We want to find which of 14 crystals of space group Cm has a band gap of 2.132 eV, within 0.100 eV. We calculate the band gap for one candidate at a time with LAK in VASP 6.6.1. For the geometry, we rely on a prior relaxation with PBE.

We already know the mean atomic mass of all candidates, as the following table shows.

```
candidate     mean atomic mass (u)
Ag2Sb2Te3S3                   93.8
Li3PSeS3                      28.4
Zn3Cd5S8                      63.4
AlGaIn3Sb5                   105.0
Ag2As2Te3S3                   84.5
Sc2AlInO6                     32.8
VMn2BiO7                      43.8
Al3GaInAs3P2                  55.2
AlGaInP3                      50.7
Ag2Bi2Te3S3                  111.3
Ge2Sn2Te3Se                  105.6
ScIn3O6                       48.5
Si8GeC3                       27.8
Ge4Sn3C3                      68.3
```

To choose the next candidate, I rely on earlier results for crystals of space group Cm: those with a higher mean atomic mass mostly have a smaller band gap.

We begin the search with Sc2AlInO6. Its band gap comes out as 3.973 eV. This is above the target, so we pick a crystal with a higher mean atomic mass next: Ge4Sn3C3, with a mean atomic mass of 68.3 u. It gives 0.000 eV. From a linear estimate based on the last two results, we expect the target near a mean atomic mass of 49.2 u. The nearest remaining candidate is ScIn3O6, at 48.5 u, which yields 2.349 eV. The last two results suggest, by a straight line, a mean atomic mass of about 50.3 u for the target. Among the candidates left, AlGaInP3 (50.7 u) is nearest, and its result is 2.259 eV. With the result above the target, we turn to a higher mean atomic mass. The candidate Al3GaInAs3P2 has a mean atomic mass of 55.2 u and gives 2.145 eV. The result falls within the tolerance, so this is the crystal the search is after.